# Si4SnC5 (R3m): the biaxial strain in the (10-10) plane required for a prescribed volume per atom

Calculations at the PBEsol level in VASP 6.6.1 were used to locate the biaxial strain in the (10-10) plane at which Si4SnC5 (R3m) attains a volume per atom of 11.69 Å³, to within 0.03 Å³. Runs can be carried out only at -1.5, -0.75, 0, +0.75 and +1.5 %, with no intermediate settings.

We began at 0 %, which yields 11.40 Å³. With the current value too low, the choice of the next setting follows from the fact that stretching a crystal usually gives it more volume. Accordingly, +0.75 % is calculated next and yields 11.54 Å³. A straight line through the last two runs reaches the target at about +1.55 %. The nearest available setting is +1.5 %, which gives 11.68 Å³. With this result inside the tolerance, the search stops, having taken three runs in total.